The share of Ge replaced by Ti at which Ge2N2O (Cmc2_1) reaches a given electronic permittivity

The question here is what share of Ge replaced by Ti brings the electronic permittivity of Ge2N2O (Cmc2_1) to 4.200, within 0.080. Runs with r2SCAN+D3(BJ) in the unnamed code are used to find it. The crystal structures had been relaxed with r2SCAN before these calculations were made. The data set contains runs for 0, 25, 50, 75 and 100 %, and for no other settings.

The search starts at 50 %, where the result is 4.584. That is too high, but one result alone does not tell which way to move. So the next run is at 25 %, which gives 4.220. The result is within the tolerance, so the search stops here.